For a set of 12 crystals that contain lanthanum, a candidate with a bulk modulus of 43.29 GPa, within 4.00 GPa, was sought. The calculations were performed with SevenNet and SevenNet-0, one candidate at a time. The following table lists the candidates together with their formation energy, taken from earlier calculations.

```
candidate           formation energy (eV/atom)
La2YAlO6 (C2/m)                          -3.35
La3NbO7 (Cmmm)                           -3.30
La4PClO4 (C2/m)                          -2.98
LaYSc2O6 (R3)                            -3.43
La2C2BrN4Cl (P-1)                        -1.29
La3ScIn4 (I4mm)                          -0.49
LaScIn2O6 (R3)                           -2.54
LaAl2Pb2 (P-3m1)                         -0.15
LaCe2O3 (P-3m1)                          -2.90
La2TiPbO6 (R-3)                          -2.85
La6ZnInC2 (P4/mmm)                       -0.28
Li3LaSbP (P3m1)                          -0.92
```

Among crystals that contain lanthanum, a higher formation energy has been found in earlier results to go mostly with a lower bulk modulus, and the selection was guided accordingly.

For La2TiPbO6, the first candidate, the bulk modulus was calculated as 97.37 GPa.

As the value was too high, La2C2BrN4Cl was taken next because of its higher formation energy of -1.29 eV/atom. A value of 71.31 GPa was obtained.

A crystal with a higher formation energy was required, since the result was too high. For La3ScIn4, with -0.49 eV/atom, the calculation yielded 47.53 GPa.

According to a linear estimate, the target corresponded to a formation energy of about -0.35 eV/atom. The next candidate was La6ZnInC2 (-0.28 eV/atom), which gave 50.99 GPa.

The value for La6ZnInC2 runs against the assumed trend and lies further from the target, which shows that more than the formation energy is involved. Further candidates were considered. As the value was too high, LaAl2Pb2 was taken next because of its higher formation energy of -0.15 eV/atom. A value of 43.44 GPa was obtained.

This crystal matches the target of 43.29 GPa within the tolerance and was accordingly taken as the result of the search.